For ZrHfO4 (Pc), we seek the biaxial strain in the (100) plane at which the in-plane stress equals 5.6 GPa within 0.6 GPa, using PBE calculations in VASP. For reference, the available settings are -1.5, -0.75, +0.75 and +1.5 %, and no others.

Starting at −0.75 %, the calculation gives −3.0 GPa.

The value so far is too low. Since more stretching needs more tensile stress, the next run moves to +0.75 %, which gives 2.8 GPa.

From the last two runs, a linear estimate gives roughly +1.47 %. The next run is at +1.5 %, the nearest available setting, with a result of 5.4 GPa.

That is close enough to the target of 5.6 GPa, and the search stops here.